# Screening films with (001) faces for a target ionisation energy

Calculations with PBEsol in Quantum ESPRESSO are used to identify which of 9 films with (001) faces has an ionisation energy of 3.77 eV, within 0.20 eV. The candidates are treated one at a time. The table below gives, for each candidate, the band gap from earlier calculations.

```
candidate,crystal structure,film,band gap (eV)
SrHfO3(001),Pnma,8.6 Å,3.6
RbAuTe(001),Pmma,7.2 Å,1.2
ScAlN2(001),I4_1/amd,6.3 Å,1.5
Li4NF(001),I4_1/a,7.4 Å,1.0
MgSiO3(001),C2/m,22.1 Å,2.8
CO2(001),P4_12_12,4.2 Å,5.4
ZnWO4(001),P2/c,4.9 Å,3.9
Al2Ga2SiO8(001),C2/m,22.3 Å,1.9
PbF2(001),P4_12_12,10.0 Å,3.8
```

For films with (001) faces, earlier results indicate that the ionisation energy is mostly higher where the band gap is larger. The choice of the next candidate follows this.

The search begins with Al2Ga2SiO8(001), which gives 6.68 eV. As the value exceeds the target, the next candidate is chosen with a smaller band gap. This is RbAuTe(001) (1.2 eV), which yields 3.64 eV. The search is complete, since this crystal meets the target, 3.77 eV.